Searching over the strain along [0001] under uniaxial stress for a target transverse strain in TaAl10Cu (R-3)

The task is to find the strain along [0001] under uniaxial stress at which TaAl10Cu (R-3) has a transverse strain of -0.55 %, within 0.06 %. The calculations are carried out with PET-OMat-S in UPET. Calculations are possible at -2, -1, +1 and +2 %, but not at any setting in between.

Starting at -1 %, we obtain 0.33 %.

At this stage the value is too high. We know that a crystal that is stretched in one direction usually shrinks across it, so we move to +2 % and obtain -0.58 %. This is within the tolerance, so the search stops here.